Calculations with PBEsol in VASP were used to find the biaxial strain in the (001) plane that brings the isotopically pure lattice thermal conductivity at 300 K of SnO2 (rutile) to 24.61 W/(m K) within 0.70 W/(m K). Within this data set, the setting takes the values -4.5, -3, -1.5 and 0 % only.

Starting at -3 %, the calculation gives 34.23 W/(m K). As the value is above the target and its dependence on the setting is not yet known, a further run was made at -4.5 %, yielding 24.96 W/(m K). This value lies within the tolerance of the target, and the search stops here.